Finding the biaxial strain in the (001) plane that gives Fe2CoNi (Pmmm) the wanted strain normal to the plane

Here the target is a strain normal to the plane of -0.9 % for Fe2CoNi (Pmmm), within 0.1 %, and the quantity we vary is the biaxial strain in the (001) plane. Calculations are done with LDA in VASP 6.6.1. Keep in mind that calculations are available only at -2, -1, +1 and +2 %, so the answer has to be one of these settings.

A first run at -2 % gives 1.3 %.

So far the result is too high. Recall that a crystal that is stretched in a plane usually gets thinner across it. Following that, we try -1 % next and obtain 0.6 %.

Fitting a straight line to the last two results suggests +1.1 %. Rounding to the nearest available setting, we run +1 % and get -0.5 %.

The linear estimate through the last two runs is about +1.7 %. At +2 %, the nearest setting available, the result is -0.9 %.

That is close enough to the target of -0.9 %, and the search ends after four runs.